Which shear strain between [100] and [001] gives LuYTl6 (P4/mmm) the wanted mean nearest-neighbour distance

The task for LuYTl6 (P4/mmm) is to find the shear strain between [100] and [001] that brings its mean nearest-neighbour distance to 3.2744 Å, within 0.0040 Å, using MACE-MPA-0 calculations in MACE. We can run at 0, +1.5, +3 and +4.5 %, with nothing in between.

Run 1, at 0 %, comes out at 3.3470 Å. With the starting run at the edge of the range and its value too high, all remaining candidates lie on one side. Result for +3 %: 3.2991 Å.

A straight line through the last two runs reaches the target near +4.5 %. The nearest available setting is +4.5 %, which gives 3.2733 Å. That is within tolerance, so the search stops here.